## A search of films with (11-20) faces for a prescribed ionisation energy

The question is which of 11 films with (11-20) faces has an ionisation energy of 4.969 eV, within 0.060 eV. The ionisation energy is calculated for one candidate at a time with PBE+D3(BJ) in CP2K 2026.2. All calculations use structures relaxed beforehand with PBE.

For each candidate, the table below gives the band gap obtained in previous calculations.

| candidate | crystal structure | film | band gap (eV) |
|---|---|---|---|
| GaIn4Sb5(11-20) | R3m | 9.3 Å | 0.67 |
| SiPbC2(11-20) | P3m1 | 3.4 Å | 0.83 |
| KSbO3(11-20) | R-3 | 11.0 Å | 2.19 |
| ZnCd2S3(11-20) | P3m1 | 4.1 Å | 2.31 |
| Ga3SbAs2(11-20) | P3m1 | 8.4 Å | 0.88 |
| Ga2SbAs(11-20) | R3m | 8.5 Å | 0.77 |
| Al2AsP(11-20) | R3m | 11.9 Å | 1.14 |
| Al4GaAs5(11-20) | R3m | 8.1 Å | 1.16 |
| AlSb(11-20) | wurtzite | 4.4 Å | 1.54 |
| Al3Ga2SbAs4(11-20) | R3m | 8.3 Å | 1.01 |
| LiCl(11-20) | wurtzite | 13.7 Å | 5.83 |

For films with (11-20) faces, previous calculations indicate that the ionisation energy is mostly higher where the band gap is larger. The candidates are selected on this basis. For Al4GaAs5(11-20), the first candidate, the calculation gives 5.336 eV. This is too high, so a crystal with a smaller band gap is taken next: GaIn4Sb5(11-20), with a band gap of 0.67 eV. It gives 4.567 eV. Joining the two most recent results by a straight line indicates a band gap of about 0.93 eV. Among those left, Ga3SbAs2(11-20) (0.88 eV) lies nearest and gives 4.676 eV. Being below the target, the result points to a crystal with a larger band gap. For Al2AsP(11-20), with 1.14 eV, the calculation gives 5.604 eV. Being above the target, the result points to a crystal with a smaller band gap. For Al3Ga2SbAs4(11-20), with 1.01 eV, the calculation gives 4.959 eV. This crystal is therefore the one sought, and the search ends.